### Locating the biaxial strain in the (11-20) plane at which Sr6Li2SbAsO12 (R-3) reached the desired band gap

In this section, the biaxial strain in the (11-20) plane was sought at which the band gap of Sr6Li2SbAsO12 (R-3) reached 3.856 eV to within 0.010 eV. The runs were made with r2SCAN in the unnamed code. Calculations could be performed at -1.6, -0.8, 0, +0.8 and +1.6 %, and at these settings alone.

The value obtained in the first run, at 0 %, was 3.830 eV.

As the result lay below the target and the direction was not yet known, a second run was made at +0.8 %. This gave 3.754 eV.

Going the other way, to -0.8 %, gave 3.892 eV, since the last step had led away from the target.

No setting met the tolerance. The target of 3.856 eV fell between the results for the adjacent settings -0.8 % and 0 %, of which 0 % came closer with 3.830 eV. Linear interpolation placed the target at about -0.34 %.